For CoCuAu (P3m1), the density depends on the pressure. The search seeks a density of 13.46 g/cm³, within 0.04 g/cm³. The calculations use UPET with PET-OMat-S. The possible settings are 0, 2.5, 5, 7.5 and 10 GPa. Values between them were not calculated.

The search starts at 0 GPa. This gives 12.69 g/cm³. The last result was too low. In general, pressure raises the density. This led to 5 GPa as the next setting, with a result of 13.10 g/cm³. The last two runs define a straight line. It meets the target at about 9.4 GPa. The next run is at 10 GPa, the nearest setting. The result is 13.46 g/cm³. This is close enough to the target. The search took three runs in all.

The runs are collected in the table below. They are listed in the order in which they were carried out.

| pressure (GPa) | density (g/cm³) |
|---|---|
| 0 | 12.69 |
| 5 | 13.10 |
| 10 | 13.46 |